Among 13 crystals of two elements, we seek one with a volume per atom of 10.09 Å³ within 0.80 Å³. The volume per atom is calculated for one candidate at a time with r2SCAN in the unnamed plane-wave code. The following table gives the known mean atomic mass for all candidates.

\begin{tabular}{lr}
\hline
candidate & mean atomic mass (u) \\
\hline
Ta3W (P4/mmm) & 182 \\
Sn3As4 (P6\_3/m) & 94 \\
RbIn (Fd-3m) & 100 \\
ZrGa2 (Cmcm) & 77 \\
Cu3Pd (P6\_3/mmc) & 74 \\
AlN (P6\_3/mmc) & 20 \\
HfOs2 (P6\_3/mmc) & 186 \\
W5Mo3 (P4/mmm) & 151 \\
CuAu3 (Cmmm) & 164 \\
Nb2Se5 (Pbam) & 83 \\
AuBi (NiAs type) & 203 \\
Al5Ir (Pmmm) & 55 \\
V2Al (P4\_2/mnm) & 43 \\
\hline
\end{tabular}

Earlier results for crystals of two elements show that those with a higher mean atomic mass mostly also have a larger volume per atom. This tendency guides the choice of candidates.

For the first candidate, RbIn, the calculation yields 35.29 Å³. This result is too high, so a crystal with a lower mean atomic mass is chosen next: AlN, with a mean atomic mass of 20 u. It gives 9.71 Å³. With this result, the desired crystal has been found after two runs in total.